The effective hole mass of crystals that contain selenium: a search for a given value

This search aimed to find, among 9 crystals that contain selenium, one whose effective hole mass came within 0.020 mₑ of 0.368 mₑ. Each candidate was calculated in turn with r2SCAN+rVV10 using VASP 6.6.1. Prior to these calculations, r2SCAN+D3(BJ) had been used to relax the crystal structures. Values of the minimum direct gap for all candidates came from earlier calculations and are shown below.

```
candidate    structure  minimum direct gap (eV)
Al4Se3S             Cm                    1.806
Ga6Te2Se3S          Cm                    1.174
ZrHfSe3S            Cm                    0.771
Ga4Se3S             Cm                    1.563
Ga2In4TeSe5         Cm                    0.699
In4Se3S             Cm                    0.896
Ga8Se5S3            Cm                    1.679
NaSbP2Se6           C2                    1.585
WMoSe2S2            Cm                    1.602
```

In selecting candidates, I relied on the trend found earlier for crystals that contain selenium: those with a larger minimum direct gap mostly showed a larger effective hole mass.

The calculation for Ga6Te2Se3S, the first candidate, gave 0.339 mₑ.

The result was too low. A candidate with a larger minimum direct gap was therefore chosen, Ga4Se3S at 1.563 eV, and it gave 0.353 mₑ.

The search therefore ended with this crystal, which came within the tolerance of the target.